## Finding a crystal with a given density among crystals that contain arsenic

In this exercise, we search 12 crystals that contain arsenic for one with a density of 7.150 g/cm³, to within 0.100 g/cm³. Each candidate is calculated separately with r2SCAN in VASP.

Each candidate comes with a known mean atomic mass, shown in this table.

| candidate | structure | mean atomic mass (u) |
|---|---|---|
| In4As3N | P-43m | 87.26 |
| ZnGeAs2 | R3m | 71.96 |
| Mg3Sb2As4 | P-43m | 68.46 |
| NaAsNCl | R3m | 36.84 |
| Al3As2N | Imm2 | 40.80 |
| In2BAs3 | P3m1 | 77.54 |
| RbWAs2F | P4/mmm | 87.63 |
| Ga4Sb2AsP | P3m1 | 78.54 |
| Ba2AuAs | Heusler | 136.64 |
| GaIn5As6 | Cm | 91.11 |
| Al4Bi2SbAs | P-42m | 90.32 |
| Ga4Sb2AsP | I-4 | 78.54 |

Earlier results for crystals that contain arsenic show that those with a higher mean atomic mass mostly have a higher density. We use this to guide the choice.

The first candidate is GaIn5As6, and its density comes out as 5.498 g/cm³.

We need a higher result, which points to a higher mean atomic mass. Ba2AuAs, with 136.64 u, gives 7.149 g/cm³.

That meets the target of 7.150 g/cm³ within the tolerance, so this is the crystal we wanted.